For Ca3AsBr3 (Pm-3m), the share of Ca replaced by Sr is varied until the Poisson's ratio is 0.2415 within 0.0004. Each run is a PBEsol calculation in CP2K 2026.2. The settings open to us are limited to 0, 33.3, 66.7 and 100 %.

A first calculation at 66.7 % yields 0.2406. The value is below the target. A single run says nothing about direction, so 0 % is tried as well and gives 0.2336. Reversing direction, the run at 100 % gives 0.2416. Close enough to 0.2415, and the search stops here.